Searching crystals of four elements for a given formation energy

We look among 14 crystals of four elements for one whose formation energy is -2.287 eV/atom, to within 0.100 eV/atom. Each candidate is calculated separately with PBEsol in VASP.

The table lists the known mean atomic mass of each candidate.

\begin{tabular}{lr}
\hline
candidate & mean atomic mass (u) \\
\hline
Fe2Co3Ni6Ru (Cm) & 61.81 \\
Zr2Hf2NbN5 (Cm) & 70.24 \\
Na3Co3GeO8 (P2/m) & 29.76 \\
Cd2MoSiO7 (Cm) & 41.90 \\
MgCd2TeSe2 (Cmc2\_1) & 89.11 \\
Zn4TeSeS2 (Cm) & 66.53 \\
La2TiCoO6 (Fm-3m) & 48.06 \\
AlGaAuP3 (P3m1) & 64.43 \\
NiPdPtSi6 (Imm2) & 58.74 \\
SrSc2B2O7 (R32) & 25.93 \\
Ta4V6SiGe (P-3m1) & 94.18 \\
Li3Co2AuO6 (C2/m) & 35.97 \\
TaFeGe2O6 (P4/mmm) & 47.80 \\
Ca2FeCoO6 (Fm-3m) & 29.09 \\
\hline
\end{tabular}

In earlier results for crystals of four elements, mean atomic mass and formation energy mostly rise together: a higher mean atomic mass, a higher formation energy. That tells us where to look. The first run, for NiPdPtSi6, gives -0.402 eV/atom. Too high. So next a crystal with a lower mean atomic mass: SrSc2B2O7, whose mean atomic mass is 25.93 u. It gives -3.025 eV/atom. A straight line through the last two results puts the target at a mean atomic mass of about 35.16 u. Of the candidates left, Li3Co2AuO6 comes nearest, at 35.97 u, and gives -1.276 eV/atom. On a straight line through the last two points, the target needs a mean atomic mass of roughly 30.17 u. Nearest among those left: Na3Co3GeO8, at 29.76 u. It gives -1.523 eV/atom. Since that is too high, we pick a crystal with a lower mean atomic mass, namely Ca2FeCoO6 at 29.09 u. It gives -1.952 eV/atom. So this is where the search stops. Going by the results so far and the rule we used to pick candidates, the crystal we want should have a mean atomic mass between 25.93 u and 29.09 u. None of the untried candidates falls in that range. The closest we got was Ca2FeCoO6's, at -1.952 eV/atom.